Searching crystals that contain aluminium for a target effective electron mass

There are 13 crystals that contain aluminium to choose from. We want one with an effective electron mass of 0.56 mₑ, give or take 0.03 mₑ. We calculate one candidate at a time with PBEsol in VASP 6.6.1. The following table gives the band gap of every candidate, taken from earlier calculations.

```
candidate           band gap (eV)
Sc2Al3B3N8 (Pm)              1.99
Al2AsP (F-43m)               1.29
LaAl2GaO6 (R3)               3.91
AlGaAg2Se4 (I-4)             0.65
AlGaAg2S4 (I-4)              1.39
LiZnAlF6 (P312)              5.64
Al2CuAgSe4 (I-4)             0.92
Al2InSb2As (I-4m2)           0.34
Al8As5P3 (P2)                1.27
Al2In2Sb3As (Fmm2)           0.39
Sc2AlInS6 (R3)               1.32
AlAgCl4 (P-42c)              3.41
Al4Ga2As5P (P3m1)            0.99
```

For crystals that contain aluminium, earlier results show that the band gap and the effective electron mass mostly rise together. So a larger band gap points to a larger effective electron mass. I chose candidates with this in mind.

The first candidate is AlAgCl4. Its effective electron mass comes out as 0.44 mₑ.

The result is below the target. The next candidate should have a larger band gap. We choose LaAl2GaO6, at 3.91 eV. It gives 0.37 mₑ.

The result for LaAl2GaO6 moved away from the target. This goes against the rule of thumb. So band gap is not all that counts. We continue the search. Since the result is too low, we look for a larger band gap. LiZnAlF6 has 5.64 eV. Its result is 0.57 mₑ.

That matches the target of 0.56 mₑ within the tolerance. The search ends with this crystal.